This part concerns MgZnO2 (R-3m). Using PBEsol calculations in the unnamed code, I search for the strain along [0001] under uniaxial stress at which its static permittivity is 16.57, give or take 0.04. My runs are restricted to -2.25, -1.5, -0.75 and 0 %.

At 0 % I get 16.90. Since the first value, taken at one end of the available settings, was too high, the remaining candidates all lie on a single side. Next comes -0.75 %, and it gives 16.56. With that, the target of 16.57 is met within the tolerance, after two runs in total.